### Which biaxial strain in the (001) plane yields the wanted in-plane stress for MnS (I-4m2)

Task: find the biaxial strain in the (001) plane at which the in-plane stress of MnS (I-4m2) reaches 0.596 GPa, within 0.100 GPa. Calculations with PBE in Quantum ESPRESSO 7.5 answer this. The available settings are -2, -1, +1 and +2 %, and nothing in between can be run.

At -2 %, the first result is -1.225 GPa.

Because more stretching needs more tensile stress, a value that is too low calls for a move toward -1 %. There the result is -0.624 GPa.

A straight line through the last two runs reaches the target near +1.0 %. The nearest available setting is +1 %, which gives 0.628 GPa.

That is within the tolerance of the target, so the search ends.